### Finding the share of Mg replaced by Cd that gives MgZnO2 (Pm) a chosen lattice parameter b

The aim is to find the share of Mg replaced by Cd that gives MgZnO2 (Pm) a lattice parameter b of 3.1805 Å, to within 0.0070 Å. Runs with MACE-MPA-0 in MACE settle the question. Runs are available only at the following settings: 0, 33.3, 66.7 and 100 %.

The search starts at 100 %, which gives 3.1976 Å. Since the first value, taken at one end of the available settings, was too high, the remaining candidates all lie on a single side. Next comes 33.3 %, and it gives 3.0959 Å. Since the target falls between the values at 33.3 % and 100 %, 66.7 % is tried next. The result is 3.1792 Å. That is within the tolerance, so the search ends here. To hit 3.1805 Å exactly, interpolation between the runs gives a setting of about 69.1 %.